We look for the biaxial strain in the (0001) plane that brings the mean nearest-neighbour distance of SiGe5 (P-3m1) to 2.367 Å, to within 0.002 Å, with LDA calculations run in CP2K. No setting other than -3, -2, -1 and 0 % can be run.

We start at -1 % and obtain 2.381 Å.

The value so far is too high. Since stretching a crystal usually moves its atoms apart, the next setting is -3 %, which gives 2.353 Å.

The linear estimate from the last two runs is about -2.0 %, so the next run is at -2 %, the closest available setting: 2.366 Å.

The result is close enough to 2.367 Å, and the search ends here.